Screening crystals of space group Pmn2_1 for a target band gap

I am looking for a crystal among 14 crystals of space group Pmn2_1 whose band gap is 8.046 eV, give or take 0.200 eV. Each candidate is calculated separately with HSE06 in VASP 6.6.1. Before these calculations, all structures had been relaxed with PBEsol.

The mean atomic mass is already known for every candidate and is listed below.

```
candidate   mean atomic mass (u)
Li2AlGaO4                     22
ZrTiO4                        34
Ag3PS4                        60
HfWO5                         63
AlCuTe2                       86
CdPbS2                        96
Zn2SeS                        60
RuAsP                         69
AgBiPCl                       96
FeSbI                        102
AlHO2                         15
MgCu2SiSe4                    62
Ni4SiGe                       56
SnSiO4                        35
```

Earlier results for crystals of space group Pmn2_1 show that those with a higher mean atomic mass mostly have a smaller band gap. This relation guides the choice among the candidates.

Starting with Ag3PS4, I obtain a band gap of 2.273 eV.

Below the target, so next comes AlHO2, whose mean atomic mass is lower at 15 u. It gives 8.023 eV.

This is the crystal I was looking for, so the search ends here.